Target for Al2O3 (R3m): transverse strain of 0.40 %, tolerance 0.03 %. The setting varied is strain along [0001] under uniaxial stress. Calculations use PET-MAD-S 1.6+D3(BJ) in UPET 0.3.1. Runs are possible only at -2.4, -1.2, +1.2 and +2.4 %.

Run 1: -1.2 %, result 0.18 %.
As a crystal that is stretched in one direction usually shrinks across it, a value that is too low calls for a step toward -2.4 %. That run gives 0.39 %.
This is within tolerance of the target, so the search ends.